### Finding the strain along [110] under uniaxial stress that gives YPdBi (half-Heusler) a set density

Find, with PBE in VASP, the strain along [110] under uniaxial stress that gives YPdBi (half-Heusler) a density of 8.775 g/cm³ within 0.006 g/cm³. The available settings are 0, +1, +2 and +3 %, and no others.

First, at 0 %, the result is 8.808 g/cm³. The current value is too high. As stretching a crystal usually lowers its density, +1 % is the setting to try next. It gives 8.772 g/cm³. This is within the tolerance of the target, so the search ends. By interpolation, exactly 8.775 g/cm³ corresponds to about +0.92 %.